Which of these 9 crystals of space group Pmc2_1 has a density of states near the Fermi level of 0.71 states/eV per atom? We accept anything within 0.02 states/eV per atom and check candidates one by one with r2SCAN calculations in the unnamed plane-wave code. We took the structures as relaxed with PBEsol and did not relax them again.

The mean atomic mass is known for each crystal on the list:

| candidate | mean atomic mass (u) |
|---|---|
| TiAl2Ni | 40.13 |
| Pd2SiGe | 78.39 |
| PdPtSi2 | 89.42 |
| CoNiSi2 | 43.45 |
| NiPdGe2 | 77.59 |
| Pt2SiGe | 122.72 |
| Ni2SiGe | 54.53 |
| CoCuSi2 | 44.66 |
| VCrAs2 | 63.20 |

We can use a trend from earlier results: among crystals of space group Pmc2_1, when the mean atomic mass goes up, the density of states near the Fermi level mostly goes down. So when the density of states near the Fermi level should be lower, we pick a candidate whose mean atomic mass is higher. Starting with CoCuSi2, the density of states near the Fermi level is 0.27 states/eV per atom. With the value below the target, TiAl2Ni is tried next for its lower mean atomic mass of 40.13 u. The result is 0.72 states/eV per atom. This is the crystal we were looking for, so the search ends here.